Finding the share of S replaced by Te that gives WS2 (R3m) a chosen maximum zone-centre vibration frequency

We want to find the share of S replaced by Te at which the maximum zone-centre vibration frequency of WS2 (R3m) comes to 335 cm⁻¹, to within 7 cm⁻¹, and use rVV10 calculations in the unnamed plane-wave code for this purpose. The calculations can only be run at the following settings: 0, 33.3, 66.7, 83.3 and 100 %.

A first calculation at 100 % yields 228 cm⁻¹. Since the first run, made at the end of the range, gave a value that was too low, every setting that could raise it lies on the same side. We take 66.7 % next and find 357 cm⁻¹.

The target is now enclosed by the runs at 66.7 % and 100 %. A run at 83.3 %, in between, gives 340 cm⁻¹. Since this lies within the tolerance, no further runs are needed. In total the search took three runs. An interpolation between the runs suggests that the value would be exactly 335 cm⁻¹ at about 84.0 %.